Goal: among 10 antimony-doped crystals, one with a change in volume per atom of 3.1 %, within 0.2 %. Candidates run one by one with LDA in VASP. The distance to the site's neighbours of each candidate is known from earlier calculations.

| candidate | crystal structure | defect | mean distance to neighbours (Å) |
|---|---|---|---|
| Si2GeN4 | R3m | Sb-doped, cell of 28 atoms | 2.006 |
| Si3GeSnC3 | P3m1 | Sb-doped, cell of 32 atoms | 2.684 |
| SiGe3Sn2 | P3m1 | Sb-doped, cell of 24 atoms | 2.651 |
| ZrHfS4 | P-3m1 | Sb-doped, cell of 24 atoms | 2.572 |
| NbSiC2 | P6_3mc | Sb-doped, cell of 32 atoms | 2.121 |
| Al6As5P | Cm | Sb-doped, cell of 24 atoms | 2.574 |
| Li3Bi | P6_3/mmc | Sb-doped, cell of 24 atoms | 2.868 |
| PbO | P6_3mc | Sb-doped, cell of 32 atoms | 2.076 |
| VO2 | P4_2/mnm | Sb-doped, cell of 24 atoms | 1.993 |
| HfNiSn | half-Heusler | Sb-doped, cell of 24 atoms | 2.574 |

In earlier results for antimony-doped crystals, the change in volume per atom is mostly smaller when the distance to the site's neighbours is larger. This is used to pick candidates. First candidate: Sb-doped PbO, change in volume per atom -1.1 %. The result is too low, so Sb-doped VO2 follows, its distance to the site's neighbours smaller at 1.993 Å. Result 3.0 %. This crystal lies within tolerance of the target, and the search is complete.